**Finding the biaxial strain in the (0001) plane that gives InAlN2 (P3m1) a target band gap**

At which biaxial strain in the (0001) plane does the band gap of InAlN2 (P3m1) come to 1.40 eV, within 0.01 eV? Calculations with r2SCAN in VASP 6.6.1 answer this. At present, the runs are limited to -1.6, -0.8, 0, +0.8 and +1.6 %.

Starting at 0 % gives a value of 1.38 eV. At this point the value is too low. To find out which way to go, a run at +0.8 % is added, and it gives 1.40 eV. Since this lies within the tolerance of the target, no further runs are needed.